**Tuning the density of TaNbO5 (Pmc2_1) through the strain along [100] under uniaxial stress**

At which strain along [100] under uniaxial stress does the density of TaNbO5 (Pmc2_1) come to 7.014 g/cm³, within 0.009 g/cm³? Calculations with PBEsol in VASP answer this. No values are stored for settings other than -4.5, -3, -1.5 and 0 %.

Starting at 0 % gives a value of 6.835 g/cm³. It is known that stretching a crystal usually lowers its density. With the current value too low, the next setting is -3 %, and it gives 6.963 g/cm³. Drawing a straight line through the last two results puts the target near -4.2 %. The closest setting on offer, -4.5 %, gives 7.014 g/cm³. With the target of 7.014 g/cm³ met within the tolerance, the search ends.